The question was which of 13 crystals of space group Pmm2 would reach a volume per atom of 28.33 Å³, to within 0.70 Å³. To answer it, the volume per atom was calculated for one candidate after another with PET-OMAD-S, using UPET 0.3.1. Before the search began, the mean atomic mass of each candidate was known. It is given below.

```
candidate     mean atomic mass (u)
TaNb2MoAs4                   95.30
In2AsP                       83.88
ScAl2InN4                    33.72
AlGaIn2SbAs3                 84.11
BC2N                         12.21
Cu3AsP                       59.31
Ta3VSi4                      88.27
Hf3NbO8                      63.03
SiSn                         73.40
CdHgTeSe                    129.89
B4BiAsP2                     48.64
SnPb3Se4                    132.02
NbRuN2                       55.50
```

For crystals of space group Pmm2, earlier results had shown that a higher mean atomic mass mostly went with a larger volume per atom. The next candidate was chosen with this in mind.

The first calculation was for SiSn, and the result was 26.68 Å³.

To bring the value up, a candidate with a higher mean atomic mass was needed. The choice was In2AsP, at 83.88 u, and its result was 26.79 Å³.

This was too low, so a crystal with a higher mean atomic mass was chosen next: TaNb2MoAs4, whose mean atomic mass was 95.30 u. It gave 16.75 Å³.

The result for TaNb2MoAs4 moved away from the target, against the rule of thumb, which showed that the mean atomic mass was not all that mattered. The search continued. Because the result was too low, the search turned to a higher mean atomic mass. SnPb3Se4, with a mean atomic mass of 132.02 u, gave 27.99 Å³.

This matched the target of 28.33 Å³, and the search was stopped.